## Search among films that contain cadmium for a target ionisation energy

Among 11 films that contain cadmium, a crystal with an ionisation energy of 6.49 eV, to within 0.07 eV, was sought. Candidates were calculated one after another with HSE06@PBE, using GPAW 26.7.0. Structural relaxation had been carried out separately, with PBE, prior to these calculations.

For each candidate, the band gap obtained in earlier calculations is listed in the table that follows.

| candidate | crystal structure | film | band gap (eV) |
|---|---|---|---|
| HfCdO3(001) | C2/m | 21.2 Å | 4.0 |
| CdAs(001) | Pbca | 12.2 Å | 0.9 |
| Zn2CdSe3(11-20) | P3m1 | 4.2 Å | 3.1 |
| MgCdSeS(11-20) | R3m | 6.3 Å | 3.1 |
| MgZn3Cd2O6(10-10) | – | 10 Å, Cd at the surface | 2.6 |
| Cd3Te2Se(010) | Imm2 | 13.8 Å | 1.7 |
| CdTe(11-20) | wurtzite | 11.7 Å | 2.0 |
| CdPbTeS(11-20) | R3m | 6.4 Å | 2.5 |
| CdZnS2(11-20) | R3m | 8.0 Å | 2.9 |
| MgCdS2(001) | – | 10 Å, Cd at the surface | 1.2 |
| Zn2CdHgS4(11-20) | P3m1 | 6.0 Å | 2.9 |

The choice of candidates was guided by earlier results for films that contain cadmium, in which the ionisation energy was mostly higher where the band gap was larger.

MgCdS2(001) was calculated first, and its ionisation energy was found to be 5.38 eV. Being too low, the result led to the choice of CdPbTeS(11-20), a crystal with a larger band gap of 2.5 eV, which yielded 5.49 eV. As the value fell short of the target, the next candidate was HfCdO3(001), whose band gap was larger at 4.0 eV. The result was 7.31 eV. The value lay above the target, so the search moved to a smaller band gap. For Zn2CdSe3(11-20), with 3.1 eV, the calculation gave 6.50 eV. The value agreed with the target of 6.49 eV, so this crystal was taken as the one sought.